You wanted to know what share of W replaced by Mo brings the ionisation energy of W2SeS3 (single layer) to 5.973 eV, give or take 0.010 eV. I ran LDA calculations in VASP to find out. Bear in mind that the only settings available for runs are 0, 25, 50, 75 and 100 %.

Starting at 75 %, I obtained 5.922 eV. Since the result is below the target and one run says nothing about the direction, I ran a second calculation at 50 %, which came to 5.866 eV. Drawing a straight line through the last two results gives about 98 % for the target. The closest setting I could use was 100 %, and there the result was 5.971 eV. That falls within the tolerance, so no further runs were needed.